# The share of Cl replaced by Br at which RbCl (rock salt) reaches the wanted lattice parameter a

To find the share of Cl replaced by Br that gives RbCl (rock salt) a lattice parameter a of 6.7085 Å (within 0.0200 Å), I ran VASP with PBEsol at several settings. We can only run it at 0, 25, 50, 75 and 100 %.

I began with a run at 100 %. It came out at 6.8484 Å.

My first run was at an end of the range. The value came out too high. That leaves settings on one side only, so I moved to 75 %. It gives 6.7798 Å.

A straight line through the last two runs reaches the target at about 49 %. The nearest available setting is 50 %. It gave 6.7074 Å.

This lies within the tolerance of the target. The search took three runs.

Below is each run I described, in the same order.

```
share replaced (%)   a (Å)
100                 6.8484
75                  6.7798
50                  6.7074
```